We look for a crystal among 10 crystals with the Heusler structure with a bulk modulus of 122.90 GPa, to within 4.00 GPa. Each run covers one candidate, with PET-OMat-S in UPET 0.3.1. Earlier calculations have already provided the mean nearest-neighbour distance of every candidate:

\begin{tabular}{lr}
\hline
candidate & mean nearest-neighbour distance (Å) \\
\hline
NaLi2As & 2.7858 \\
MgInAg2 & 2.9238 \\
ScInNi2 & 2.7154 \\
ZnNi2Si & 2.4628 \\
ScTaRu2 & 2.7558 \\
InNi2Sn & 2.7364 \\
Al2CoCu & 2.5253 \\
CuAgPd2 & 2.7017 \\
Ga2CoCu & 2.5520 \\
In2CoCu & 2.7542 \\
\hline
\end{tabular}

The choice is guided by earlier results for crystals with the Heusler structure: there, a larger mean nearest-neighbour distance mostly means a lower bulk modulus. ZnNi2Si comes first and gives 170.67 GPa. Since the value is too high, we pick Ga2CoCu, whose mean nearest-neighbour distance is larger at 2.5520 Å. The result is 133.72 GPa. Too high. We move to a larger mean nearest-neighbour distance and take CuAgPd2 (2.7017 Å), which gives 132.22 GPa. This is too high, so next is a crystal with a larger mean nearest-neighbour distance: InNi2Sn, with 2.7364 Å. It gives 113.54 GPa. A straight line through the last two results meets the target at a mean nearest-neighbour distance of about 2.7190 Å, so we calculate ScInNi2, the nearest remaining at 2.7154 Å, and get 121.51 GPa. This crystal fits the target within tolerance, so the search stops here.